## A scan over the biaxial strain in the (11-20) plane to reach a wanted maximum atomic spin moment for KTiS2 (R-3m)

Using SIESTA with PBEsol, we search for the biaxial strain in the (11-20) plane at which KTiS2 (R-3m) has a maximum atomic spin moment of 0.800 μB, to within 0.005 μB. All calculations start from structures relaxed earlier with PBE. Runs can be done at -3, -1.5, 0, +1.5 and +3 %, but not at any setting in between or beyond.

Our starting point is -3 %, which gives 0.742 μB. Starting at one end of the range gave a value below what we want. From here the search can only go one way, so we try 0 %. The result is 0.803 μB. That falls close enough to 0.800 μB, and the search is done. If we interpolate between the runs, the value of exactly 0.800 μB falls at about -0.15 %.